Out of 8 crystals of space group R-3m that contain fluorine, which one has a volume per atom of 21.76 Å³ (within 0.30 Å³)? To find out, we calculated the volume per atom for the candidates one after the other, using PBE in the unnamed plane-wave code.

We already have the mean atomic mass for all candidates. It is given in the following table.

```
candidate   mean atomic mass (u)
LaOF                          58
Cs4CrPtF12                    56
Rb4CrPtF12                    45
K4CrPtF12                     35
LaTaP2F2                      70
LiAgF2                        38
Cs2BrF                        91
Na4CrPtF12                    32
```

Among crystals of space group R-3m that contain fluorine, earlier results show that a larger volume per atom is mostly found where the mean atomic mass is higher. This guided our choice.

First we calculated Cs2BrF: 38.08 Å³. This is too high, so next we tried a crystal with a lower mean atomic mass: Rb4CrPtF12, whose mean atomic mass is 45 u. It gives 18.91 Å³. A straight line through the last two results puts the target at a mean atomic mass of about 52 u. Of the candidates left, Cs4CrPtF12 comes nearest (56 u), and it gives 21.84 Å³. That is close enough, so this is the one.